Which of 10 crystals that contain gallium has a maximum zone-centre phonon frequency without LO shift of 758 cm⁻¹, to within 20 cm⁻¹? To answer this, candidates are calculated one after another with PBEsol, using VASP. The bulk modulus of each candidate is known from earlier calculations and is listed below.

```
candidate,bulk modulus (GPa)
GaInCu2O4 (R-3m),145.45
GaIn4As4P (I-4m2),59.80
Ga3AlN4 (P-43m),191.39
Ga2In3As5 (Imm2),60.16
Al2GaN3 (I-4m2),197.63
Ga2HgTe4 (I-4),30.89
GaIn2Bi2P (I-4m2),45.49
LaGa3 (Cu3Au type),68.12
Ga4Sb2AsP (I-42m),61.44
GaRu2P (P2_1),198.34
```

Within crystals that contain gallium, earlier results suggest that the maximum zone-centre phonon frequency without LO shift is mostly higher where the bulk modulus is higher. The candidates are chosen with this in mind.

The first candidate is Ga2HgTe4, whose maximum zone-centre phonon frequency without LO shift comes out as 216 cm⁻¹. The result lies below the target. Accordingly, Al2GaN3 was selected, whose bulk modulus of 197.63 GPa is higher. Its calculation yielded 766 cm⁻¹. This crystal is therefore the one sought, and the search is concluded after two runs.